We look for a density of 4.052 g/cm³, within 0.060 g/cm³, among 11 crystals that contain zinc. One crystal is calculated at a time. The method is SevenNet-0+D3(BJ), and the program is SevenNet. The mean atomic mass is already known for each candidate. It is listed below.

| candidate | mean atomic mass (u) |
|---|---|
| MgZn3O4 (P3m1) | 35.56 |
| MgZnCd4O6 (C2) | 52.94 |
| LaZnSbO (P4/nmm) | 85.51 |
| Zn2Cd2SeS3 (R3m) | 66.34 |
| MgZnAl4O8 (F-43m) | 23.26 |
| MgZnCd2O4 (P3m1) | 47.31 |
| Zn5CdSe6 (Amm2) | 76.09 |
| ZnSe (wurtzite) | 72.18 |
| Mg4ZnO5 (Immm) | 24.26 |
| ZnIn2Se4 (I-4) | 87.27 |
| MgZnGe2O6 (R3) | 33.09 |

Candidates are chosen with one trend in mind. In earlier results for crystals that contain zinc, those with a higher mean atomic mass mostly show a higher density. The first candidate is ZnSe. Its density comes out as 5.261 g/cm³. The value exceeds the target. The search moves to a lower mean atomic mass. MgZnGe2O6 has 33.09 u and gives 5.493 g/cm³. The result for MgZnGe2O6 moved away from the target, against the rule of thumb. So the mean atomic mass is not all that counts. The search goes on. Because the value is above the target, we look for a lower mean atomic mass and take MgZnAl4O8 (23.26 u). Its result is 4.045 g/cm³. This crystal reaches 4.052 g/cm³ within the tolerance. The search stops here.